Which of 11 crystals of space group P-4m2 has a band gap of 1.5 eV, within 0.1 eV? We calculate the band gap one candidate at a time with r2SCAN in the unnamed plane-wave code.

From earlier calculations, the volume per atom of every candidate is already known:

```
candidate  volume per atom (Å³)
Ga4SbP3                    22.2
SiGe3                      22.0
AlBP2                      15.9
CdSiN2                     11.8
ZrSnO4                     11.4
LiTlSe2                    27.2
AgI2                       37.6
Si3Sn                      23.4
Al2SbP                     24.7
Ga4AsP3                    20.8
Ga3AlN4                    11.1
```

Guiding the search is a trend seen earlier in crystals of space group P-4m2, whose members with a larger volume per atom mostly show a smaller band gap.

A first run on Ga3AlN4 yields 2.7 eV.

Above target, so we choose a larger volume per atom. SiGe3 (22.0 Å³) gives 0.6 eV.

A straight line through the last two results puts the target at a volume per atom of about 17.3 Å³. Of the candidates left, AlBP2 comes nearest with 15.9 Å³, and it gives 1.0 eV.

Since the result falls short, the next pick has a smaller volume per atom: ZrSnO4 at 11.4 Å³, yielding 2.5 eV.

A linear estimate based on the last two results gives a volume per atom of about 14.4 Å³. Of the remaining crystals, CdSiN2 is closest at 11.8 Å³, and its result is 1.5 eV.

That matches the target of 1.5 eV, and the search among crystals stops here.